Which of the crystals that contain scandium has the wanted volume per atom

Among 12 crystals that contain scandium, a crystal with a volume per atom of 25.0 Å³, within 0.8 Å³, is sought. Each volume per atom comes from a PBE calculation in VASP, done one candidate after another. The mean atomic mass of each candidate is already known and is listed below.

```
candidate           mean atomic mass (u)
Sc3ZrF2 (P4mm)                        44
Sc3Ge (P4/mmm)                        52
Sc2Ga3In2 (P6/mmm)                    76
Sc2NF3 (P-6m2)                        27
Sc2TiTe3 (P-3m1)                      87
Sc3H (Cmmm)                           34
Sc2Ge (P4/mmm)                        54
ScPbS4 (F-43m)                        63
K3ScBr6 (Fm-3m)                       64
ScAl4N (P-6m2)                        28
Sc2AlP3 (Cmmm)                        35
Sc4SiN (P4/mmm)                       37
```

The choice is guided by earlier results for crystals that contain scandium: those with a higher mean atomic mass mostly have a larger volume per atom.

For the first candidate, Sc3H, the result is 18.3 Å³. Since the result is too low, Sc3Ge is chosen for its higher mean atomic mass (52 u). It gives 20.6 Å³. A straight line through the last two results puts the target at a mean atomic mass of about 86 u. Of those left, Sc2TiTe3 comes nearest (87 u), and it gives 24.6 Å³. That value lies within the tolerance, and the search among crystals ends here after three runs.